Among 15 crystals that contain zirconium we look for a crystal whose density of states near the Fermi level is 0.57 states/eV per atom to within 0.03 states/eV per atom. Each candidate is calculated separately with PBEsol, using ABINIT 10.8.3.

Earlier calculations have already determined the mean nearest-neighbour distance of each candidate. These values are listed here.

| candidate | structure | mean nearest-neighbour distance (Å) |
|---|---|---|
| ZrAlWC | P-6m2 | 2.35 |
| ZrTi2WC4 | R-3m | 2.18 |
| ZrHf3N4 | P4/mmm | 2.24 |
| ScZrH4 | R-3m | 2.05 |
| LiZr | CsCl type | 2.88 |
| Zr2HfTaN4 | P-6m2 | 2.23 |
| ZrMoSi3Ge | Amm2 | 2.69 |
| ZrSi2 | Cmcm | 2.57 |
| ZrCrN2 | P4/mmm | 2.18 |
| Zr2N | CdI2 type | 2.26 |
| ZrRuSi | half-Heusler | 2.60 |
| ZrNi2Si2 | I4/mmm | 2.37 |
| ZrPt2Si2 | I4/mmm | 2.47 |
| ZrTaCN | P4/mmm | 2.24 |
| LuZrHf2 | Pmm2 | 3.13 |

For crystals that contain zirconium, earlier results indicate that a larger mean nearest-neighbour distance mostly goes with a higher density of states near the Fermi level. The search uses this relation.

We start with ScZrH4, which gives 0.25 states/eV per atom. This is too low, so a crystal with a larger mean nearest-neighbour distance is taken next: ZrAlWC, with 2.35 Å. It gives 0.55 states/eV per atom. This matches the target of 0.57 states/eV per atom within the tolerance. The crystal sought has been found.